**Which pressure gives Rb2VAsP (Immm) the lattice parameter b we want**

The question here is at which pressure the lattice parameter b of Rb2VAsP (Immm) reaches 4.8455 Å, within 0.0050 Å. We answer it with PBEsol calculations in VASP 6.6.1. The available settings are 0, 1.5, 3 and 4.5 GPa, and no others can be run.

We start at 0 GPa and get 4.8836 Å. Running 3 GPa next gives 4.8089 Å. The choice of side comes from the fact that pressure usually shortens the lattice parameters, and the value before it was too high.

A linear estimate from the last two runs gives about 1.5 GPa. The nearest setting we can use is 1.5 GPa, and it gives 4.8450 Å. This falls inside the tolerance, so the search is finished.